### Y3TiO6 (P-62m): finding the biaxial strain in the (0001) plane that gives a chosen density

The target is a density of 3.99 g/cm³ for Y3TiO6 (P-62m), to within 0.01 g/cm³. Runs with PBEsol in VASP at different values of the biaxial strain in the (0001) plane are used to locate it. We were able to run the calculations at 0, +0.75, +1.5 and +2.25 %, and at no other settings.

The first run, at 0 %, gives 4.06 g/cm³. With the value too high, the choice of the next setting follows from the fact that stretching a crystal usually lowers its density. Accordingly, +0.75 % is tried next, and it yields 4.02 g/cm³. Drawing a straight line through the two most recent points gives roughly +1.31 % for the target. The closest setting we can use is +1.5 %, and it yields 3.99 g/cm³. The result is close enough to the target of 3.99 g/cm³, and the search stops after three runs.